## Tuning the volume per atom of Y6ScAlN8 (P2/m) by strain along [100] under uniaxial stress

At which strain along [100] under uniaxial stress does Y6ScAlN8 (P2/m) reach a volume per atom of 13.246 Å³, within 0.007 Å³? We answer this with PBEsol calculations in Quantum ESPRESSO 7.5. Only the settings 0, +0.5, +1 and +1.5 % are available for runs.

At 0 %, the first result is 13.195 Å³. So far the result is too low. Given that stretching a crystal usually gives it more volume, +0.5 % is the natural next step, and it gives 13.231 Å³. Still short of the target, though in the right direction, we continue to +1.5 % and get 13.304 Å³. The target lies between the results at +0.5 % and +1.5 %, so the next run is at +1 %. It gives 13.267 Å³. Since 13.246 Å³ falls between the results for the neighbouring settings +0.5 % and +1 %, and neither is within the tolerance, the search stops here. The nearer result is that of +0.5 %, 13.231 Å³. A straight line between the two reaches the target at roughly +0.71 %.